## Search over biaxial strain in the (001) plane for a given volume per atom of Sn4PbS5 (I4/mmm)

This search varies the biaxial strain in the (001) plane for Sn4PbS5 (I4/mmm). The target volume per atom is 24.74 Å³, within 0.05 Å³. Each run is a calculation with PBEsol in VASP. Runs are possible only at -0.8, 0, +0.8 and +1.6 %.

Run 1 is at 0 %. It gives 24.05 Å³. Result so far: too low. From physics, stretching a crystal usually gives it more volume. The search therefore continues with +1.6 %, which gives 24.74 Å³. This lies within the tolerance. The search is complete after two runs.